**Control of the mean nearest-neighbour distance of AlGa5Sb3N3 (Pm) by the biaxial strain in the (010) plane**

For AlGa5Sb3N3 (Pm), the biaxial strain in the (010) plane is sought at which the mean nearest-neighbour distance comes to 2.172 Å within 0.001 Å. The runs use MACE-MPA-0 in MACE. Calculations are available only at the following settings: -1, 0, +1 and +2 %.

At 0 %, the first run yields 2.177 Å.

Because stretching a crystal usually moves its atoms apart and the value so far is too high, −1 % is the setting to try next. It gives 2.173 Å.

The target of 2.172 Å is thus met within the tolerance, and the search stops here.